The task was to find which of 12 crystals of space group Fm-3m had a shear modulus of 14.7 GPa, within 0.8 GPa. The shear modulus was calculated with PBEsol in GPAW for one candidate at a time.

The table below lists the mean nearest-neighbour distance of each candidate, taken from earlier calculations.

| candidate | mean nearest-neighbour distance (Å) |
|---|---|
| Cs3Ba | 4.906 |
| K2SnCl6 | 2.675 |
| K2CuAsCl6 | 2.647 |
| Cs2SnCl6 | 2.717 |
| Li3Cd | 2.851 |
| HfTiCl6 | 2.434 |
| Rb2SnCl6 | 2.691 |
| K3Sb | 3.624 |
| SrMgTi2O6 | 2.087 |
| Rb2NaInF6 | 2.295 |
| Li8I7Cl | 2.869 |
| Rb2KAlF6 | 2.148 |

The choice was guided by earlier results for crystals of space group Fm-3m, in which a larger mean nearest-neighbour distance was mostly found together with a lower shear modulus.

1. The search began with K3Sb. Its shear modulus came out as 7.4 GPa.
2. This was too low, so a crystal with a smaller mean nearest-neighbour distance was chosen next: Li8I7Cl, whose mean nearest-neighbour distance was 2.869 Å. It gave 13.5 GPa.
3. A linear estimate based on the last two results gave a mean nearest-neighbour distance of about 2.720 Å. The closest remaining candidate, Cs2SnCl6 at 2.717 Å, gave 6.4 GPa.
4. For Cs2SnCl6, the result went the wrong way, against the rule of thumb. The mean nearest-neighbour distance was therefore not the whole story, and the search continued. Since the result was below the target, I moved to a smaller mean nearest-neighbour distance and took HfTiCl6 (2.434 Å). This gave 25.4 GPa.
5. A straight line through the last two results put the target at a mean nearest-neighbour distance of about 2.593 Å. Of the remaining candidates, K2CuAsCl6 came closest, with 2.647 Å, and it gave 15.0 GPa.

This was the crystal that was being looked for, so the search ended.